Question: which biaxial strain in the (010) plane brings the density of HfCd4SnO8 (P2/m) to 7.716 g/cm³, within 0.010 g/cm³? Method: PBE in VASP. No setting other than -1, -0.5, 0, +0.5 and +1 % is open for a run.

The first calculation is done at 0 %. It gives 7.766 g/cm³. So far the result is too high. Since stretching a crystal usually lowers its density, the search moves to +1 %. The value there is 7.659 g/cm³. By a straight line through the last two results, the target lies at about +0.47 %. +0.5 % is the nearest setting that can be used. It gives 7.713 g/cm³. The result meets the target within the tolerance. No further runs are needed.